**Progress on adjusting biaxial strain in the (100) plane to bring the volume per atom of MnSn2 (I4/mcm) to a target value**

We want to find the biaxial strain in the (100) plane at which the volume per atom of MnSn2 (I4/mcm) comes to 18.6 Å³, to within 0.1 Å³, using PET-OMat-S calculations in UPET. The setup allows runs at -2.25, -1.5, -0.75 and 0 % only, and nothing in between.

At -1.5 %, the starting point, the result is 18.9 Å³. Our current value was too high. Physics helps here: stretching a crystal usually gives it more volume. That fixes the side of the next setting, -2.25 %, and the run there gave 18.6 Å³. That meets the target of 18.6 Å³ within the tolerance, which ends the search after two runs.